We screen 9 crystals with the cubic perovskite structure for a volume per atom of 30.89 Å³, within 0.50 Å³, calculating one candidate after another with PBE in VASP. For all candidates, the mean atomic mass is known beforehand:

```json
[
  {"candidate": "CsCrBr3", "mean atomic mass (u)": 85},
  {"candidate": "NaFeCl3", "mean atomic mass (u)": 37},
  {"candidate": "PtRuSe3", "mean atomic mass (u)": 107},
  {"candidate": "HfCuSi3", "mean atomic mass (u)": 65},
  {"candidate": "HfBiBr3", "mean atomic mass (u)": 125},
  {"candidate": "GaPtSe3", "mean atomic mass (u)": 100},
  {"candidate": "EuYS3", "mean atomic mass (u)": 67},
  {"candidate": "CsCaH3", "mean atomic mass (u)": 35},
  {"candidate": "WBrF3", "mean atomic mass (u)": 64}
]
```

In crystals with the cubic perovskite structure, earlier results link a higher mean atomic mass mostly to a larger volume per atom. This trend guides which candidate comes next.

First, EuYS3 is calculated: 27.77 Å³.

This is too low, so a crystal with a higher mean atomic mass is next: CsCrBr3, at 85 u. It gives 30.89 Å³.

With the target of 30.89 Å³ met within tolerance, this crystal ends the search. In total, two runs were made.